### Screening crystals that contain tin for a target maximum zone-centre phonon frequency without LO shift

This search looks for a crystal with a maximum zone-centre phonon frequency without LO shift of 706 cm⁻¹, within 10 cm⁻¹, among 11 crystals that contain tin. Each candidate in turn gets a PBE+D3(BJ) calculation in CP2K 2026.2. Earlier calculations give the mean nearest-neighbour distance of each candidate, as listed below.

\begin{tabular}{lr}
\hline
candidate & mean nearest-neighbour distance (Å) \\
\hline
RbTlSn2I6 (P4/mmm) & 3.3308 \\
Sn2P (I4\_1/amd) & 2.7876 \\
Ag2SnPbSe4 (I-4) & 2.6536 \\
CdSnSbP (R3m) & 2.6049 \\
SiGeSn2 (P-4m2) & 2.6285 \\
RbKSn2I6 (P4/mmm) & 3.3554 \\
CdSnBiP (R3m) & 2.6340 \\
CuSn4 (Ccce) & 2.7876 \\
SnPbI4 (P2/m) & 3.2221 \\
SnO2 (rutile) & 2.0871 \\
GeSn2C (P-4m2) & 2.3767 \\
\hline
\end{tabular}

The choice follows a trend in earlier results for crystals that contain tin: where the mean nearest-neighbour distance is larger, the maximum zone-centre phonon frequency without LO shift is mostly lower.

First, we calculate RbTlSn2I6 and obtain 123 cm⁻¹. To bring the result up toward the target, we choose a smaller mean nearest-neighbour distance: SnO2 with 2.0871 Å, giving 705 cm⁻¹. This crystal is the one the search looks for, so the search ends here.